# The minimum direct gap of AlH3 (R-3c) as a function of biaxial strain in the (10-10) plane

At which biaxial strain in the (10-10) plane does the minimum direct gap of AlH3 (R-3c) come to 2.85 eV, within 0.02 eV? We answer this with PBEsol calculations in FLEUR. Calculations are available only at -2.25, -1.5, -0.75 and 0 %.

The first run, at 0 %, gives 2.52 eV. Because the first run, at the end of the range, produced a value below the target, the search continued on the only side left. The run at −0.75 % gave 2.63 eV.

A straight line through the two most recent points meets the target near −2.25 %. The run at −2.25 %, the nearest possible setting, yields 2.85 eV. With this, the search for 2.85 eV is complete after three runs.